**Which of the crystals that contain gallium has the wanted minimum direct gap**

This search goes through 14 crystals that contain gallium to find one with a minimum direct gap of 3.66 eV within 0.10 eV. Candidates are calculated one by one using PBE in the unnamed plane-wave code.

The table below lists the volume per atom of each candidate, taken from earlier calculations.

```
candidate,volume per atom (Å³)
Ga3InP4 (P3m1),22.2
LaGaB2O6 (R3),12.0
GaInCu2O4 (P-3m1),12.8
AlGa3P4 (Amm2),20.9
Sr2GaSbO6 (P4/mmm),12.9
GaAgAsCl (I2_12_12_1),26.3
AlGaIn4N6 (Cm),14.3
Al2Ga3InN6 (Cm),12.0
GaAuGeSe4 (I-4),25.9
Ga5AsP4 (Imm2),21.4
Ga2O3 (C2/m),11.0
Al5GaN6 (Cm),10.8
Al3Ga5N8 (P3m1),11.3
AlGa5As6 (R3),23.7
```

Among crystals that contain gallium, a larger volume per atom mostly goes with a smaller minimum direct gap, according to earlier results. That helps us decide which candidate to try.

1. First we calculate Al3Ga5N8 and get 2.30 eV.
2. That is too low, so we move to a crystal with a smaller volume per atom: Al5GaN6, at 10.8 Å³. It gives 3.56 eV.

With this result, the crystal we were after has been found.